The question here is at which biaxial strain in the (0001) plane the Fermi velocity of Co (hcp) reaches 3.337 ×10⁵ m/s, to within 0.008 ×10⁵ m/s. We answer it with PBE calculations in SIESTA 5.4.2. The available settings are -4.5, -3, -1.5 and 0 %. Any answer therefore has to be one of these values.

The first run, at −4.5 %, gives 3.498 ×10⁵ m/s. We started at the edge of the range of settings. That result was too high, which left only the settings on one side as candidates. Of these, −1.5 % came next, with a result of 3.375 ×10⁵ m/s. Drawing a straight line through the last two results, we expect the target near −0.6 %. We take the closest setting we can, 0 %, and get 3.334 ×10⁵ m/s. At 0 % we get 3.334 ×10⁵ m/s, close enough to 3.337 ×10⁵ m/s, so the search ends after three runs.

The table below lists every run described above, in the order in which it was made.

```
strain (%)  mean Fermi velocity (×10⁵ m/s)
−4.5                                 3.498
−1.5                                 3.375
0                                    3.334
```